The goal is a minimum direct gap of 1.263 eV for InB2N3 (Cmc2_1), with a tolerance of 0.040 eV, and the setting we vary is the biaxial strain in the (100) plane. Each run is a PBEsol calculation in Quantum ESPRESSO. The set of possible runs is limited to -1.5, -0.75, 0, +0.75 and +1.5 %.

So first we try −0.75 %. That gives 1.042 eV. That's under the target, and a single run doesn't show the direction. So we try +0.75 %, and that gives 0.649 eV. A straight line through the last two results hits the target at roughly −1.59 %. The nearest setting to that is −1.5 %, which gives 1.237 eV. This is close enough to the target of 1.263 eV, and we can stop.